Determination of the isotropic strain at which HgF2 (fluorite) attains a specified shortest interatomic distance

For HgF2 (fluorite), the isotropic strain is to be found at which the shortest interatomic distance equals 2.455 Å within 0.005 Å. Runs are made with PBEsol in the unnamed plane-wave code. No settings other than -3, -2, -1, -0.5, 0, +0.5, +1, +1.5, +2 and +2.5 % are available for runs.

A first calculation is made at 0 %, with the result 2.398 Å. The current value being too low, the next setting is taken on the side indicated by the fact that stretching the lattice lengthens the bonds. At +1.5 %, 2.434 Å is found. A straight line through the last two runs reaches the target at about +2.37 %. The nearest available setting, +2.5 %, gives 2.458 Å. The target of 2.455 Å is thus reached within the tolerance, and the search ends here.